## Screening films with (0001) faces by work function

Among 11 films with (0001) faces, I looked for one with a work function of 4.90 eV, within 0.08 eV. I calculated the work function with PBE in VASP, one candidate at a time.

Here are the candidates with their mean nearest-neighbour distance, as found in earlier calculations:

```
candidate       crystal structure                     film  mean nearest-neighbour distance (Å)
In3Ni2(0001)                P-3m1                   10.7 Å                               2.6643
La(0001)                      hcp                   12.1 Å                               3.6061
Al3In(0001)              P6_3/mmc                   10.3 Å                               2.9172
ScAu3(0001)              P6_3/mmc                   12.0 Å                               2.8847
Co2Ir(0001)                     –  12 Å, Ir at the surface                               2.4720
Pd(0001)                      hcp                   13.9 Å                               2.7682
LiAg2(0001)                 P-3m1                    6.8 Å                               2.7317
La3Y(0001)                      –   9 Å, La at the surface                               3.6443
HfPd3(0001)              P6_3/mmc                    7.0 Å                               2.7525
AlCo2Si2(0001)              P-3m1                    4.6 Å                               2.3444
LaSm2(0001)                     –   9 Å, Sm at the surface                               3.7584
```

I chose candidates using a trend from earlier results for films with (0001) faces. Within this group, a larger mean nearest-neighbour distance is mostly accompanied by a smaller work function.

1. I started with Co2Ir(0001), whose work function came out as 5.41 eV.
2. To bring the value down, I turned to a crystal with a larger mean nearest-neighbour distance. That was HfPd3(0001), at 2.7525 Å, which gave 4.88 eV.

That matches the target of 4.90 eV within the tolerance, which makes this crystal the one sought. The search took two runs.